### Tuning the lattice parameter c of Y5Ge3 (P6_3/mcm) by pressure

This page records a search for the pressure that brings the lattice parameter c of Y5Ge3 (P6_3/mcm) to 6.33 Å (tolerance 0.01 Å), using r2SCAN as implemented in VASP. Calculations are available only at 0, 1.5, 3 and 6 GPa.

A first calculation at 0 GPa gives a value of 6.44 Å.

So far the value is too high. It is known that pressure usually shortens the lattice parameters. The search therefore continues with 3 GPa, and the result is 6.33 Å.

The tolerance is satisfied with this run, which concludes the search after two runs.